**Search among crystals that contain silicon for a target minimum direct gap**

Among 11 crystals that contain silicon, a crystal with a minimum direct gap of 2.753 eV, within 0.200 eV, is sought. Calculations with r2SCAN in VASP 6.6.1 are carried out for one candidate after another. For each candidate, the mean nearest-neighbour distance had already been calculated. These values are collected in the table below.

```
candidate           mean nearest-neighbour distance (Å)
SiO2 (C222_1)                                      1.61
Si3Ge3N8 (P31c)                                    1.76
LuNbSiGeO8 (I-4m2)                                 1.76
Si5Ge2PbC4 (R3)                                    2.02
Si11Sn (Cm)                                        2.36
ZrHf2SiO8 (I-4m2)                                  1.84
KSiAsO (R3m)                                       2.03
LuYSi2O7 (C2)                                      1.74
ZrSiGe2O8 (Cmmm)                                   1.86
Y3Si6N11 (P4bm)                                    1.81
Si3N4 (P6_3/m)                                     1.73
```

In the earlier results for crystals that contain silicon, the minimum direct gap was mostly smaller for crystals whose mean nearest-neighbour distance is larger. This trend guided the order in which candidates were examined.

The search begins with Si5Ge2PbC4, which gives 0.469 eV. With the result too low, Si3Ge3N8 is taken next, as its mean nearest-neighbour distance of 1.76 Å is smaller. It gives 4.193 eV. A straight line through the last two results puts the target at a mean nearest-neighbour distance of about 1.86 Å. Of the remaining candidates, ZrSiGe2O8 comes closest (1.86 Å), and it gives 2.820 eV. The target of 2.753 eV is matched within the tolerance by this crystal, and the search was closed after three runs.